**Which biaxial strain in the (001) plane gives GeSn2Pb5 (Pmm2) the volume per atom I want**

To find the biaxial strain in the (001) plane at which the volume per atom of GeSn2Pb5 (Pmm2) comes to 38.5 Å³, give or take 0.1 Å³, I did a series of MACE-MPA-0 runs in MACE. The only settings available for runs are 0, +1, +2 and +3 %.

I started at 0 %, which gives 38.1 Å³. The result so far is too low. Since stretching a crystal usually gives it more volume, I moved to +1 %, which gives 38.3 Å³. A straight line through the last two runs reaches the target at about +2.0 %. The nearest setting available is +2 %, which gives 38.5 Å³. That is close enough to 38.5 Å³, so I ended the search here.